At which share of Cu replaced by Ag does the volume per atom of CuRu (R-3m) reach 15.602 Å³, within 0.100 Å³? We answer this with PBE calculations in CP2K 2026.2. Only the settings 0, 25, 50, 75 and 100 % can be used.

The search begins at 50 %, which gives 14.446 Å³. The value is too low, and the direction is not yet known. A run at 0 % gives 13.218 Å³. From a straight line through the last two points, the target lies at about 97 %. The run at 100 % gives 15.646 Å³. This is within the tolerance, so the search ends.